The question was at which biaxial strain in the (0001) plane the minimum direct gap of Zn6Cd2SeS7 (P3m1) comes to 1.466 eV, within 0.008 eV. We answered it with PBEsol+D3 calculations in SIESTA. The geometries come from an earlier relaxation with PBEsol. The accessible settings are restricted to -1.6, -0.8, 0, +0.8 and +1.6 %.

The initial run at 0 % resulted in 1.423 eV. The result fell short of the target. A second run at +1.6 % was needed to see which way to move, and it gave 1.491 eV. The last two runs define a straight line that meets the target at roughly +1.01 %. The nearest setting we could use was +0.8 %, and it gave 1.469 eV. This meets the tolerance. In total, the search required three runs.

The table that follows reports each run in the order of calculation.

| strain (%) | minimum direct gap (eV) |
|---|---|
| 0 | 1.423 |
| 1.6 | 1.491 |
| 0.8 | 1.469 |